Screening of films that contain tellurium for electron affinity

Among 16 films that contain tellurium, a crystal with an electron affinity of 3.997 eV within 0.030 eV is sought. The electron affinity is obtained for one candidate after another from HSE06 calculations in the unnamed code. Structural relaxation was carried out in advance with PBEsol, not with the method used for the values reported here.

For each candidate, the band gap is already known from previous calculations and is listed below.

| candidate | crystal structure | film | band gap (eV) |
|---|---|---|---|
| Hg2TeSe(11-20) | P3m1 | 6.7 Å | 1.74 |
| CdHgTeS(11-20) | R3m | 8.7 Å | 1.70 |
| Cd5TeSeS3(11-20) | R3m | 8.5 Å | 2.27 |
| Zn4HgTe2Se3(11-20) | R3m | 8.3 Å | 2.23 |
| Rh4BiAs3Te4(001) | – | 12 Å, Bi at the surface | 0.46 |
| ScGe2SbTe5(010) | Cm | 11.9 Å | 1.17 |
| CdCu2SiTe4(100) | I-42m | 15.2 Å | 1.10 |
| Nb2Te3(010) | C2/m | 3.6 Å | 0.64 |
| Sn2Pb3Te4Se(100) | I4mm | 8.9 Å | 0.82 |
| ZnHgTeSe(11-20) | R3m | 6.5 Å | 1.80 |
| Rh4SbAs3Te4(001) | – | 12 Å, Sb at the surface | 0.63 |
| MgTe3(100) | P-42_1m | 3.9 Å | 1.62 |
| RhAsTe(001) | – | 12 Å, As at the surface | 0.55 |
| GeTe2O6(010) | P2_1/c | 13.8 Å | 3.88 |
| Rh4As3PTe4(001) | – | 12 Å, P at the surface | 0.51 |
| ZrInAgTe3(010) | P2_1/m | 8.2 Å | 1.11 |

For films that contain tellurium, earlier results indicate that the electron affinity is mostly smaller where the band gap is larger. This trend is used to select the next candidate.

For RhAsTe(001), the first candidate, the calculated electron affinity is 4.551 eV. To lower the result, the next crystal has a larger band gap: ZnHgTeSe(11-20), at 1.80 eV. Its calculation gives 3.943 eV. Drawing a straight line through the two most recent results gives a band gap of roughly 1.69 eV. Among those left, CdHgTeS(11-20) (1.70 eV) is nearest and yields 4.144 eV. The result lies above the target, so Hg2TeSe(11-20) is taken next because of its larger band gap of 1.74 eV. It gives 3.988 eV. The crystal sought has thus been found after four runs.